Finding the strain along [100] under uniaxial stress that gives W3MoO12 (Amm2) a chosen volume per atom

Runs with PBEsol in SIESTA are used to find the strain along [100] under uniaxial stress that brings the volume per atom of W3MoO12 (Amm2) to 13.919 Å³, within 0.006 Å³. Calculations are available only at -3, -2, -1 and 0 %.

At -3 %, the first run gives 13.838 Å³.

The value so far is too low. Since stretching a crystal usually gives it more volume, the next setting is -1 %, which gives 13.919 Å³. That lies close enough to the target of 13.919 Å³, and the search stops here.